For LaCd2Ru2B (P4/mmm), the question is which biaxial strain in the (001) plane gives a density of states near the Fermi level of 0.717 states/eV per atom within 0.008 states/eV per atom. Each run is an optB88-vdW calculation in CP2K. The entries for this crystal cover 0, +1.5, +3 and +4.5 % and no other settings.

The search begins at +1.5 % with a result of 0.675 states/eV per atom. Below target, direction unknown: a run at +3 % gives 0.621 states/eV per atom. The last two results, joined by a straight line, point to about +0.3 %. At 0 %, the nearest setting, the result is 0.714 states/eV per atom. The result meets the target of 0.717 states/eV per atom within the tolerance. The search is complete.

The table that follows lists each run described above, in order.

| strain (%) | DOS within 0.2 eV of the Fermi level (states/eV per atom) |
|---|---|
| 1.5 | 0.675 |
| 3 | 0.621 |
| 0 | 0.714 |